Our task is to find, among 11 crystals that contain ruthenium, a crystal with a mean nearest-neighbour distance of 2.71 Å, within 0.02 Å. Each candidate is calculated in turn with PET-MAD-S 1.6, using UPET.

The table below lists the mean atomic mass of every candidate, which is known in advance.

```
candidate           mean atomic mass (u)
PtRu (WC type)                    148.07
RhRu (WC type)                    101.99
BaSrRuO4 (I4mm)                    55.72
NiRuSiSn (Pmn2_1)                  76.64
LaRu4P12 (Im-3)                    53.82
TiRu2WO8 (P2/m)                    46.82
TiNbRu2 (P4/mmm)                   85.73
Ta3Ru5B2 (P4/mbm)                 106.98
ZrRuSi2 (Pmc2_1)                   62.12
TaRu3 (Cu3Au type)                121.04
Ru2SiGe (P2_1)                     75.71
```

For crystals that contain ruthenium, earlier results suggest that the mean atomic mass and the mean nearest-neighbour distance tend to rise together: a higher mean atomic mass mostly comes with a larger mean nearest-neighbour distance. This helps us choose among the candidates. The search opens with Ta3Ru5B2, whose calculated mean nearest-neighbour distance is 2.33 Å. To raise the result, a candidate with a higher mean atomic mass is selected: PtRu (148.07 u), giving 2.72 Å. That falls within the tolerance, so the search ends here with this crystal after two runs.